Target: a formation energy of -0.172 eV/atom, within 0.020 eV/atom. Candidates: 10 crystals that contain gallium. Method: PBE in VASP 6.6.1, one crystal per run. The table below gives the known mean atomic mass of each candidate.

| candidate | structure | mean atomic mass (u) |
|---|---|---|
| Ga2In4AsP5 | Pm | 69 |
| GaRu | CsCl type | 85 |
| Al2GaIn4BSb8 | Cm | 98 |
| Er6CrGaCo | Immm | 132 |
| GaIn5Sb4P2 | Cm | 99 |
| Ti4GaBiC2 | P-6m2 | 62 |
| Sc3GaN4 | Pm | 33 |
| Ga2Ni3Sn2 | Cm | 79 |
| Zr2GaNi3 | P6_3/mmc | 71 |
| GaAgSeS | C2 | 72 |

Earlier results for crystals that contain gallium show that those with a higher mean atomic mass mostly have a higher formation energy. We use this to guide the choice of the next candidate. The calculation for Zr2GaNi3, our first candidate, returns -0.518 eV/atom. Too low. We move to a crystal with a higher mean atomic mass, namely Al2GaIn4BSb8 (98 u), which gives 0.027 eV/atom. According to a straight line through the two most recent results, the target corresponds to a mean atomic mass of about 88 u. The candidate closest to this value is GaRu, with 85 u, and it produces -0.269 eV/atom. The search ends without a result. Its guiding rule points to a mean atomic mass in the range 85 u to 98 u, but the list of untried candidates contains nothing in that range. For reference, the closest value obtained was -0.269 eV/atom, for GaRu.